This experiment searches 12 crystals of three elements for a transverse speed of sound of 1.57 km/s, allowing 0.10 km/s either way. Each candidate is calculated separately with PET-OMAD-S, using UPET 0.3.1. The volume per atom of each candidate is known from earlier calculations and is listed in the table below.

| candidate | volume per atom (Å³) |
|---|---|
| AlGa2P3 (I-4m2) | 20.2 |
| Sc3GaO (Pm-3m) | 15.9 |
| TaV2B6 (R-3m) | 8.2 |
| Hf3MoN4 (P-6m2) | 10.9 |
| Ga2TeS (P4/mmm) | 21.3 |
| ScAlIr2 (P4/mmm) | 14.7 |
| Ge3SnS4 (C2/m) | 20.2 |
| HfWO5 (Pmc2_1) | 16.9 |
| TiNbMo2 (Cmmm) | 15.8 |
| Sc2ZrB6 (R-3m) | 9.9 |
| LiGaTe2 (I-42d) | 29.3 |
| InNiBi (half-Heusler) | 21.3 |

Among crystals of three elements, a larger volume per atom has mostly gone together with a lower transverse speed of sound in earlier results. The search uses this as a guide.

Starting with Sc2ZrB6, the calculated transverse speed of sound is 6.46 km/s. Because the last result exceeds the target, LiGaTe2 is taken next for its larger volume per atom of 29.3 Å³. Its result is 1.56 km/s. The result matches the target of 1.57 km/s within the tolerance, and this crystal is the one sought. The search ends after two runs.